The question is which of the 12 sheets that contain tellurium reaches an electron affinity of 1.50 eV within 0.02 eV. Each candidate gets its own calculation with PBE+D3 in GPAW. The geometries come from an earlier relaxation with PBE+D3(BJ). The table below gives the band gap of each candidate, taken from earlier calculations.

```
candidate,form,band gap (eV)
In2Te5,2 layers,0.89
Bi3SbTe6,2 layers,0.56
BiSbTeSe2,2 layers,0.55
BiSbTe3,2 layers,0.51
Li2TeO3,single layer,3.93
Bi2Sb2Te5Se,single layer,0.81
As2Te3,2 layers,0.52
InTe,2 layers,0.98
BiSb3Te5Se,single layer,0.67
CuTe2Cl,2 layers,0.45
Sb2Te3,"parallel, Te over Sb",0.51
BiSb3Te6,2 layers,0.42
```

The candidates are sheets that contain tellurium. In earlier results for such crystals, a larger band gap mostly went with a smaller electron affinity. This rule guides the search.

1. The first calculation, for BiSb3Te5Se, gives 4.29 eV.
2. The value is too high. So the next pick is Li2TeO3, whose band gap is larger, at 3.93 eV. It gives 1.50 eV.

This is the crystal sought. The search took two runs.